The task is to identify which of 8 films with (10-10) faces that contain fluorine has an ionisation energy of 6.21 eV, within 0.10 eV. The ionisation energy is calculated for one candidate at a time with PBEsol in GPAW. For each candidate, the band gap is already known from previous calculations and is listed below.

```
candidate,crystal structure,film,band gap (eV)
Ca2PbF6(10-10),P-3m1,13.7 Å,4.67
AlF3(10-10),R-3c,5.7 Å,6.00
GaF3(10-10),R-3c,5.7 Å,3.67
K2GeF6(10-10),P-3m1,14.6 Å,5.97
BaCa2F6(10-10),P-3m1,3.5 Å,5.91
Ba3Cl5F(10-10),–,"14 Å, F at the surface",4.79
CrF3(10-10),R-3c,7.1 Å,0.38
LuF3(10-10),P-3m1,13.4 Å,6.60
```

Within films with (10-10) faces that contain fluorine, earlier results show a higher ionisation energy for most of those with a larger band gap. This serves as a guide in choosing among the candidates.

1. For Ba3Cl5F(10-10), the first candidate, the calculated ionisation energy is 6.84 eV.
2. Since the result exceeds the target, the next candidate should have a smaller band gap. This is GaF3(10-10) (3.67 eV), which gives 9.73 eV.
3. The result for GaF3(10-10) moved away from the target, contrary to the rule of thumb. This indicates that the band gap is not the sole factor. The search continues. With the result too high, a candidate with a smaller band gap is selected, namely CrF3(10-10) at 0.38 eV. It yields 6.19 eV.

The crystal sought has thus been found after three runs.